# Tuning the mean nearest-neighbour distance of Ta2N (P-31m) by biaxial strain in the (0001) plane

At which biaxial strain in the (0001) plane does the mean nearest-neighbour distance of Ta2N (P-31m) reach 2.1549 Å, within 0.0010 Å? This is determined by calculations with r2SCAN in VASP. No settings other than -1.5, -0.75, 0, +0.75 and +1.5 % can be run.

The first run is made at -1.5 %. Result: 2.1395 Å. Result so far: too low. It is known that stretching a crystal usually moves its atoms apart. Accordingly, 0 % was run next and gave 2.1490 Å.

A straight line through the last two runs reaches the target at about +0.93 %. The nearest available setting, +0.75 %, gives 2.1549 Å. The result lies within the tolerance of the target, so the search was ended after three runs.

All runs described above are listed below in the order in which they were carried out.

| strain (%) | mean nearest-neighbour distance (Å) |
|---|---|
| -1.5 | 2.1395 |
| 0 | 2.1490 |
| 0.75 | 2.1549 |